Reaching a target density in Ti3WSi2Ge2 (Pm) by adjusting the biaxial strain in the (001) plane

This section asks what biaxial strain in the (001) plane brings the density of Ti3WSi2Ge2 (Pm) to 7.48 g/cm³. A tolerance of 0.02 g/cm³ applies, and the calculations use r2SCAN in VASP. Runs can be carried out at -3.6, -2.4, -1.2 and 0 %, and at no other setting.

Starting at 0 %, the calculation returns 7.14 g/cm³. Because stretching a crystal usually lowers its density, the search can respond to a value that is too low in a definite way. It continues with -1.2 %. That run gives 7.25 g/cm³.

Drawing a straight line through the two latest points places the target near -3.7 %. The run is made at -3.6 %, the nearest available setting, and gives 7.49 g/cm³. This lies within the tolerance of the target, and the search ends.

The complete sequence of runs is given in the table that follows.

```
strain (%)  density (g/cm³)
0                      7.14
-1.2                   7.25
-3.6                   7.49
```